# Matching a required mean nearest-neighbour distance within crystals that contain yttrium

This section searches 13 crystals that contain yttrium for a mean nearest-neighbour distance of 2.973 Å, with a tolerance of 0.040 Å. Each candidate is calculated in turn with PBEsol using VASP. Each candidate's mean atomic mass is known in advance and appears in the following table.

```
candidate,mean atomic mass (u)
YZrHf2 (Pmm2),134.28
YGa4BN6 (P3m1),38.55
YIn3N4 (Cmmm),61.17
YSc2GaN4 (Cmmm),38.07
YNbCS (R3m),56.47
YGaTl2Se4 (P2/m),110.41
Y3GaP4 (Pm-3m),57.54
YTiAl2O6 (R3),28.67
Y6ScAlN8 (R-3m),44.84
LaYO3 (Pnma),55.16
Y2NbSbO8 (C2),43.37
Y3TaO7 (Cmcm),50.88
YAl2GaN4 (C2/m),33.58
```

For crystals that contain yttrium, earlier results indicate that the mean atomic mass and the mean nearest-neighbour distance mostly rise together: a higher mean atomic mass tends to accompany a larger mean nearest-neighbour distance. The choice of candidates follows this.

For Y6ScAlN8, the first candidate, the calculation gives 2.346 Å. This result is too low, so the next candidate has a higher mean atomic mass: YZrHf2, with 134.28 u. It gives 3.141 Å. A linear estimate from the last two results puts the target near a mean atomic mass of 115.38 u. The nearest remaining candidate is YGaTl2Se4 (110.41 u), which yields 2.825 Å. Taken together with the rule that guided the search, the results so far place the mean atomic mass of the wanted crystal between 110.41 u and 134.28 u. None of the untried candidates has a mean atomic mass in that interval, so the search ends here after three runs. The closest result was that of YGaTl2Se4, at 2.825 Å.